For AlGaIn2Sb4 (Pmm2), the volume per atom is to be brought to 26.9 Å³, within 0.3 Å³, by choice of share of Sb replaced by As. Each run is a calculation with PBEsol in VASP 6.6.1. Admissible settings: 0, 25, 50, 75 and 100 %. No intermediate values can be computed.

First run: 50 %, result 28.5 Å³. The value is too high, and the direction is not yet known. A second run at 0 % gives 31.7 Å³.

From the last two runs, a straight line puts the target near 75 %. Taking the closest setting, 75 %, gives 26.8 Å³. The deviation from the target 26.9 Å³ is within the tolerance. The search ends here.